Finding the biaxial strain in the (10-10) plane that gives Bi4P2Te5Se (P3m1) the wanted volume per atom

For Bi4P2Te5Se (P3m1), we look for the biaxial strain in the (10-10) plane at which the volume per atom comes to 29.3 Å³, allowing 0.1 Å³ either way. We use PBEsol in VASP 6.6.1 for each calculation. One practical point before we go on: calculations can be done only at -2, -1, 0, +1 and +2 %.

We start at 0 % and get 29.0 Å³.

So far the value is too low. Here some physics helps: stretching a crystal usually gives it more volume. Following that, we try +1 % and get 29.3 Å³. That is close enough to the target of 29.3 Å³, so the search stops here after two runs.